We want the lattice parameter b of W2SeS3 (Cm) to come to 3.2088 Å, give or take 0.0020 Å, by changing the pressure. Each run is a calculation with GFN1-xTB in tblite. Only the following settings are available for runs: 0, 1, 2, 3 and 4 GPa.

At 0 GPa, the starting point, the result is 3.2189 Å. The value so far is too high. Since pressure usually shortens the lattice parameters, the next setting should be 2 GPa. The run at 2 GPa gives 3.1972 Å. A straight line through the last two runs reaches the target at about 0.9 GPa. The nearest available setting is 1 GPa, which gives 3.2076 Å. The value falls within the tolerance, so no further runs are needed. In all, the search took three runs.